To find the strain along [001] under uniaxial stress for which the volume per atom of MgZnO2 (Cm) equals 12.49 Å³ within 0.01 Å³, we run a series of SevenNet-0 calculations in SevenNet. We can run calculations at 0, +1.5, +3 and +4.5 %, and at no other settings.

A first calculation at 0 % yields 12.32 Å³. So far the value is too low. Since stretching a crystal usually gives it more volume, the next run moves to the side that this points to, with +3 %, and gives 12.43 Å³. From a linear estimate based on the last two runs, the target lies at about +4.6 %. Running at +4.5 %, the nearest available setting, yields 12.49 Å³. Since this lies within the tolerance, no further runs are needed.